The question was at which strain along [010] under uniaxial stress the density of HfTiMo2C4 (C2/m) would come to 9.025 g/cm³, with a tolerance of 0.007 g/cm³. Calculations with r2SCAN in VASP 6.6.1 were used to answer it. Runs could be carried out only at -3, -2, -1 and 0 %.

At 0 %, the first calculation gave 8.974 g/cm³.

Because stretching a crystal usually lowers its density, a value that was too low pointed towards −1 %. The run at −1 % gave 9.021 g/cm³.

With this result inside the tolerance, the search was complete after two runs.